# Selecting among crystals of two elements by basal-plane phonon-limited resistivity at 300 K

To find which of 11 crystals of two elements reaches a basal-plane phonon-limited resistivity at 300 K of 12 μΩ cm within 1 μΩ cm, the candidates are calculated one after another with the unnamed code at the r2SCAN level.

Earlier calculations provide the Drude plasma energy for every candidate, as summarised below.

```
candidate          Drude plasma energy (eV)
Al3Cu (I4/mmm)                         10.6
VS (WC type)                            4.6
V2In (I4/mmm)                           4.2
Al2Ru (P4/mmm)                          6.5
Zr2Si (I4/mcm)                          3.5
Ta2Mo3 (I4/mmm)                         7.1
LiAg (WC type)                          7.7
Pt2Si (I4/mmm)                          7.4
PtSb (NiAs type)                        6.5
CoW (P4/mmm)                            6.6
Cu2Ru (CdI2 type)                       6.9
```

Among crystals of two elements, earlier results indicate that a higher Drude plasma energy mostly goes together with a lower basal-plane phonon-limited resistivity at 300 K, which served as a guide in selecting the next candidate.

1. Al2Ru is taken as the first candidate and yields 7 μΩ cm.
2. As the result falls short of the target, the search turns to a crystal with a lower Drude plasma energy, namely V2In (4.2 eV), and obtains 12 μΩ cm.

This crystal is therefore the one that was sought, and the search ended there.